## Tuning ZnSnO3 (C2/m) to a wanted minimum direct gap by varying the strain along [010] under uniaxial stress

To find the strain along [010] under uniaxial stress that brings the minimum direct gap of ZnSnO3 (C2/m) to 0.785 eV (within 0.007 eV), I ran a series of PBEsol calculations with GPAW. Only the following settings are available for the runs: -2, -1, 0, +1 and +2 %.

At 0 % the result is 0.829 eV. Too high, but a single run doesn't show the trend. A second run at +2 % gives 0.763 eV. A straight line through the last two runs reaches the target at about +1.3 %. The nearest available setting is +1 %, which gives 0.797 eV. This is a case where the available settings are simply too coarse. The results for the neighbours +1 % and +2 % bracket 0.785 eV, but neither is within tolerance. The nearest is +1 %, at 0.797 eV. A straight-line interpolation between the two suggests about +1.4 %.